The question for SiC (rock salt) is at which strain along [111] under uniaxial stress its Fermi velocity reaches 5.458 ×10⁵ m/s, within 0.040 ×10⁵ m/s. We are answering it with PBE calculations in GPAW 26.7.0. The available settings are 0, +1.2, +2.4 and +3.6 %, and nothing in between can be run.

First up is the run at +1.2 %, which gives 5.114 ×10⁵ m/s.
Since the value is too low and one run can't show the direction, we checked 0 % as well, which gives 5.093 ×10⁵ m/s.
The value moved away from the target, so the next run is on the other side, at +2.4 %, giving 5.448 ×10⁵ m/s.
This meets the target of 5.458 ×10⁵ m/s within the tolerance, and the search is finished.